# Finding the share of Al replaced by In that gives ScAl3 (Cu3Au type) a wanted volume per atom

Question: what share of Al replaced by In gives ScAl3 (Cu3Au type) a volume per atom of 21.8 Å³, within 0.3 Å³? Runs at several settings with PET-OMAD-S in UPET answer it. Possible runs are restricted to the settings 0, 33.3, 66.7, 83.3 and 100 %.

The first run, at 33.3 %, gives 18.5 Å³. This is too low, and one run does not show which way to go, so a second run is made at 66.7 %. It gives 20.3 Å³. A linear estimate through the two latest runs points to about 95 %. Taking the nearest setting, 100 %, we obtain 22.0 Å³. With this, the target 21.8 Å³ is met within the tolerance. The search is complete.